# Minimum direct gap among crystals of space group Cmcm that contain oxygen

Among 11 crystals of space group Cmcm that contain oxygen, one with a minimum direct gap of 4.0 eV, within 0.2 eV, was sought. Candidates were calculated one after another with SCAN, using VASP. The crystal structures had been relaxed with PBEsol before these calculations. The mean atomic mass was already known for each candidate and is listed below.

| candidate | mean atomic mass (u) |
|---|---|
| MgHf2O5 | 57.66 |
| MgSO4 | 20.06 |
| LiTaO3 | 47.18 |
| MgAl2O4 | 20.32 |
| NaIO2F2 | 36.65 |
| AgH2ClO | 32.27 |
| MgSn2O5 | 42.71 |
| Cs2PbO3 | 86.84 |
| LiH2ClO | 12.08 |
| CaSO4 | 22.69 |
| NaMgVO4 | 23.18 |

Among crystals of space group Cmcm that contain oxygen, a higher mean atomic mass had mostly gone with a smaller minimum direct gap in earlier results. The choice was guided by this.

For the first candidate, MgAl2O4, the result was 6.0 eV.

A candidate with a higher mean atomic mass was needed because the result was too high. MgSn2O5, with 42.71 u, gave 2.6 eV.

Taking a linear estimate through the two latest results, the target corresponded to a mean atomic mass of about 33.49 u. AgH2ClO came nearest with 32.27 u and gave 2.4 eV.

The result for AgH2ClO moved away from the target, against the rule of thumb, so the mean atomic mass was not all that counted. A candidate with a lower mean atomic mass was needed because the result was too low. CaSO4, with 22.69 u, gave 7.3 eV.

From the last two results, a straight line gave a mean atomic mass of about 29.14 u for the target. NaMgVO4, at 23.18 u, was the nearest remaining crystal and gave 4.0 eV.

This was the crystal sought, and the search ended after five runs.